The aim here is to find the strain along [0001] under uniaxial stress at which CrWN2 (P-3m1) has a transverse strain of 0.218 %, within 0.040 %, using SevenNet-l3i5 calculations in SevenNet. Runs are possible at -2, -1, +1 and +2 % and at no other setting.

A first calculation at +2 % returns -0.282 %.
Because a crystal that is stretched in one direction usually shrinks across it and the current value is too low, the workflow selects +1 % as the next setting. It returns -0.174 %.
A linear estimate from the last two results puts the target at roughly -2.6 %, so the next run is at -2 %. It gives 0.533 %.
The last two runs, joined by a straight line, point to about -0.7 %. Running at the nearest available setting, -1 %, gives 0.231 %.
That is within the tolerance of the target value, and no further runs are needed.